Here the task is to find which strain along [110] under uniaxial stress gives BaO2 (I4/mmm) a uniaxial stress of -1.10 GPa, within 0.20 GPa, and r2SCAN calculations in VASP 6.6.1 do the work. Keep in mind, though, that runs are possible at -1.5, -0.75, +0.75 and +1.5 % and nowhere in between.

Beginning at +0.75 %, the result is 0.99 GPa. What we have so far is too high. Physics helps here: more stretching needs more tensile stress. Following that, the next setting is -1.5 %, and it gives -2.21 GPa. Following a straight line through the last two results lands us near -0.72 %. Running at the closest setting, -0.75 %, we get -1.04 GPa. That is within the tolerance of the target, so the search stops here.